In this exercise we ask at which thickness of a film with (100) faces the mean nearest-neighbour distance of WP2 (C2/m) reaches 2.438 Å, within 0.001 Å. We answer it with PBE calculations in VASP 6.6.1. Keep in mind that results can be obtained for 3.7, 7.4, 11.2 and 14.9 Å only, so those are the settings we can check.

As a starting point we take 11.2 Å, which gives 2.421 Å. We are below the target and need a second point to find the direction. At 14.9 Å, the result is 2.416 Å.

The last step went the wrong way, so we try 3.7 Å, on the other side. This gives 2.438 Å. That is close enough. The setting 3.7 Å gives 2.438 Å, and the target of 2.438 Å is met after three runs.